### Screening crystals of space group R3m that contain selenium by band gap

Our goal is a band gap of 1.27 eV, within 0.07 eV, among 14 crystals of space group R3m that contain selenium. We compute the band gap of one candidate after another with PBEsol in the unnamed code.

The table lists the mean nearest-neighbour distance of every candidate, taken from earlier calculations.

| candidate | mean nearest-neighbour distance (Å) |
|---|---|
| Cd5SeS4 | 2.53 |
| Cd5Te4Se | 2.76 |
| Al4HgAs4Se | 2.46 |
| Mg5Se2S3 | 2.47 |
| BeHg4Te4Se | 2.65 |
| Mg4TeSe3 | 2.59 |
| ZnSe | 2.44 |
| Zn5Te2Se3 | 2.47 |
| Cd6Hg2Se5S3 | 2.76 |
| TaCu3SeS3 | 2.32 |
| InCuSe2 | 2.45 |
| Zn4Se3S | 2.39 |
| Cd4HgTe3Se2 | 2.71 |
| MnZnSeS | 2.56 |

Earlier results on crystals of space group R3m that contain selenium point to a trend: where the mean nearest-neighbour distance is larger, the band gap is mostly smaller. This trend guides the choice.

We start with Cd5SeS4, whose band gap comes out at 0.66 eV.

The result falls short, so we pick ZnSe, whose mean nearest-neighbour distance is smaller at 2.44 Å. We obtain 1.26 eV.

With this crystal the search is complete after two runs, since it is the one we are looking for.